### The minimum direct gap of crystals of space group Cmc2_1: a screening for a specified value

The question is which of 8 crystals of space group Cmc2_1 has a minimum direct gap of 4.143 eV, within 0.200 eV. The minimum direct gap is calculated for one candidate at a time with HSE06@PBE in GPAW. The underlying structures are those obtained from an earlier relaxation with r2SCAN+D3(BJ). The table below gives the known mean atomic mass of every candidate.

| candidate | mean atomic mass (u) |
|---|---|
| H2O | 6.00 |
| HgBr2 | 120.13 |
| ZrGeTe4 | 112.38 |
| HBr | 40.46 |
| HgCl2 | 90.50 |
| AlHO2 | 15.00 |
| HgI2 | 151.46 |
| BrF3 | 34.22 |

Earlier results for crystals of space group Cmc2_1 show that those with a higher mean atomic mass mostly have a smaller minimum direct gap. This guides the choice of candidates.

For HgBr2, the first candidate, the result is 3.339 eV. The result lies below the target. Moving to a lower mean atomic mass, the next candidate is HgCl2 (90.50 u), which gives 4.208 eV. This crystal is therefore the one sought, and the search ends here.